Which pressure gives ZrNb4VN6 (P3m1) a mean nearest-neighbour distance of 2.147 Å, within 0.001 Å? This is determined with PBEsol in Quantum ESPRESSO. Runs are possible only at the following settings: 0, 4, 8 and 12 GPa.

A first run at 12 GPa yields 2.139 Å. So far the result is too low, and because pressure usually brings the atoms closer together, the search moves to 8 GPa: 2.147 Å. This meets the target within the tolerance. The search ends after two runs.